# Finding the biaxial strain in the (001) plane that gives ScCu2 (I4/mmm) a target Fermi velocity

We want the Fermi velocity of ScCu2 (I4/mmm) to come to 4.888 ×10⁵ m/s, give or take 0.010 ×10⁵ m/s, and we look for the biaxial strain in the (001) plane that does this. Each run is a PBE calculation in VASP. Our choice is restricted to -1.6, -0.8, 0, +0.8 and +1.6 %, because these are the only settings at which a run can be done.

The starting run at 0 % comes out at 4.934 ×10⁵ m/s.

The value is above the target, but one run does not show the direction. So we try -0.8 %, which gives 4.882 ×10⁵ m/s.

With this, we are within the tolerance of the target, and no further runs are needed.

By interpolation, the setting for exactly 4.888 ×10⁵ m/s is about -0.708 %.